A crystal with an effective electron mass of 0.182 mₑ, to within 0.030 mₑ, is to be found among 13 crystals of four elements. Each candidate is calculated in turn with PBEsol in VASP 6.6.1. For each candidate, the minimum direct gap had already been calculated. These values are collected in the table below.

| candidate | minimum direct gap (eV) |
|---|---|
| La8Se3S3N4 (Pm) | 1.5 |
| PbSbS2Br (C2/m) | 1.3 |
| Zn2SbAsO7 (C2/m) | 1.7 |
| Na8Ti3SnO12 (C2) | 3.0 |
| YMgNO (P4/mmm) | 1.0 |
| ZnSn2PbO6 (R3) | 1.8 |
| Be2InCuS4 (I-42m) | 1.7 |
| TiSn2Pb3O9 (Pm) | 2.0 |
| Zr2SiGeO8 (C2) | 4.8 |
| ZnAl2SnN4 (Pm) | 0.8 |
| Al2In4As3P3 (Cm) | 0.7 |
| Mg3Pb3Se2S4 (Cm) | 1.2 |
| Rb2ScInF6 (Fm-3m) | 3.6 |

For crystals of four elements, earlier results indicate that the minimum direct gap and the effective electron mass mostly rise together. Candidates were therefore chosen on this basis. First, Zr2SiGeO8 is calculated, giving an effective electron mass of 0.765 mₑ. With the result too high, Na8Ti3SnO12 is taken next, as its minimum direct gap of 3.0 eV is smaller. It gives 0.993 mₑ. Contrary to the rule of thumb, Na8Ti3SnO12 lies further from the target. The minimum direct gap alone therefore does not decide the result, and the search goes on. A crystal with a smaller minimum direct gap is required, as the last value is too high. Al2In4As3P3, whose minimum direct gap is 0.7 eV, yields 0.063 mₑ. The straight line through the two latest results indicates a minimum direct gap of about 1.0 eV. Among those left, YMgNO, at 1.0 eV, is nearest. It yields 0.242 mₑ. A straight line through the last two results puts the target at a minimum direct gap of about 0.9 eV. Of the remaining candidates, ZnAl2SnN4 comes closest (0.8 eV), and it gives 0.166 mₑ. The target of 0.182 mₑ is matched within the tolerance by this crystal, and the search was closed after five runs.